Finding the thickness of a film with (0001) faces at which Cs (hcp) reaches a target density of states near the Fermi level

This search targets a density of states near the Fermi level of 1.10 states/eV per atom (within 0.01 states/eV per atom) for Cs (hcp) by varying the thickness of a film with (0001) faces. All runs use PBE in GPAW. Only the settings 4.4, 8.8, 13.2 and 17.6 Å could be computed, so the answer has to be chosen from among them.

I begin at 17.6 Å, where I find 1.26 states/eV per atom. My first result, obtained at one limit of the settings, exceeded the target. With only one direction left to explore, I ran 8.8 Å next and obtained 1.20 states/eV per atom. The last step went in the right direction but not far enough, so I continue to 4.4 Å. This gives 1.11 states/eV per atom. This is close enough to 1.10 states/eV per atom to meet the tolerance, and I stopped there.